**Finding the biaxial strain in the (001) plane that gives V2O5 (P2_1/m) a chosen volume per atom**

At which biaxial strain in the (001) plane does the volume per atom of V2O5 (P2_1/m) come to 11.20 Å³, within 0.02 Å³? We determine this with PET-OMAD-S+D3(BJ) in UPET 0.3.1. Calculations are possible at -2.4, -1.2, 0, +1.2 and +2.4 % and at no intermediate or further settings.

A first calculation at 0 % gives 10.94 Å³. The value so far is too low. Since stretching a crystal usually gives it more volume, the next run moves to +1.2 %, which gives 11.07 Å³. Drawing a straight line through the last two results, we expect the target at about +2.4 %. The nearest setting, +2.4 %, yields 11.20 Å³. With this value inside the tolerance, no further run is needed.

The table below lists every run described above in the order in which it was made.

<table>
<tr><th>strain (%)</th><th>volume per atom (Å³)</th></tr>
<tr><td>0</td><td>10.94</td></tr>
<tr><td>1.2</td><td>11.07</td></tr>
<tr><td>2.4</td><td>11.20</td></tr>
</table>